This part of the report searches 8 crystals of the NiAs type for one with a density of 12.83 g/cm³, within 0.20 g/cm³, and the density of each candidate is calculated in turn with AM05 in VASP.

Each candidate is listed below together with its mean atomic mass, which was known in advance.

\begin{tabular}{lr}
\hline
candidate & mean atomic mass (u) \\
\hline
InAu & 155.89 \\
RhBi & 155.94 \\
PtSb & 158.42 \\
NbP & 61.94 \\
NaBr & 51.45 \\
PtAs & 135.00 \\
PtBi & 202.03 \\
RhSn & 110.81 \\
\hline
\end{tabular}

The choice of candidates was guided by earlier results for crystals of the NiAs type, which show that those with a higher mean atomic mass mostly have a higher density as well.

The search begins with NaBr, for which the calculation gives 3.08 g/cm³. Since the result is too low, I chose a crystal with a higher mean atomic mass next, namely PtSb (158.42 u), and it gives 12.86 g/cm³. This meets the target of 12.83 g/cm³ within the tolerance, so the search ends with this crystal after two runs.